The aim is to find, among 10 crystals with the wurtzite structure, a crystal whose elastic constant C11 is 78 GPa to within 10 GPa. The elastic constant C11 was computed with PET-MAD-S 1.6 in UPET, one candidate at a time.

The table below gives the volume per atom for each candidate, as obtained in earlier calculations.

| candidate | volume per atom (Å³) |
|---|---|
| GaAs | 22.838 |
| InP | 25.718 |
| BeSe | 17.257 |
| TaN | 12.854 |
| CdS | 25.352 |
| SiC | 10.371 |
| PbSe | 36.016 |
| BeTe | 22.736 |
| GaP | 20.238 |
| ZnTe | 28.521 |

For crystals with the wurtzite structure, earlier results indicate that the elastic constant C11 is mostly lower where the volume per atom is larger. The choice of candidates follows this trend.

A first calculation for TaN gives 353 GPa. This is above the target, so we turned to InP, whose volume per atom of 25.718 Å³ is larger. Its result is 108 GPa. From the last two results, a straight line suggests a volume per atom of about 27.293 Å³. The nearest candidate still available is ZnTe, with 28.521 Å³, and its result is 81 GPa. This crystal therefore meets the requirement, and no further candidates need to be calculated.